**Finding the pressure that gives AuSb2 (Pa-3) a chosen lattice parameter a**

For AuSb2 (Pa-3), the pressure is sought at which the lattice parameter a comes to 6.58 Å (within 0.01 Å). The runs use PBEsol in VASP. The accessible settings are limited to 0, 2, 4 and 8 GPa.

The search starts at 2 GPa, which gives 6.62 Å.
4 GPa is chosen next, because the value is too high and pressure usually shortens the lattice parameters. It gives 6.58 Å.
That is within the tolerance. The search stops here, after two runs.